Which of 10 crystals with the fluorite structure has a Debye temperature of 475.71 K, within 20.00 K? The Debye temperature is calculated with MACE-MPA-0 in MACE 0.3.16, one candidate at a time.

The following values of mean nearest-neighbour distance come from earlier calculations on the candidates.

| candidate | mean nearest-neighbour distance (Å) |
|---|---|
| CoSi2 | 2.33 |
| SrCl2 | 3.04 |
| NbH2 | 1.97 |
| NiAs2 | 2.56 |
| SrBr2 | 3.22 |
| TbH2 | 2.26 |
| SrI2 | 3.49 |
| PbF2 | 2.60 |
| NbO2 | 2.19 |
| VH2 | 1.82 |

In earlier results for crystals with the fluorite structure, those whose mean nearest-neighbour distance is larger mostly have a lower Debye temperature. The selection follows this rule, restricted to crystals with the fluorite structure.

1. A first calculation for PbF2 yields 229.79 K.
2. Too low: the search moves to a smaller mean nearest-neighbour distance, choosing NbH2 (1.97 Å). The result is 495.94 K.
3. Linear estimate: a mean nearest-neighbour distance of about 2.02 Å. The nearest remaining candidate, NbO2 (2.19 Å), gives 472.26 K.

With this result the crystal meets the target of 475.71 K, after three runs in all.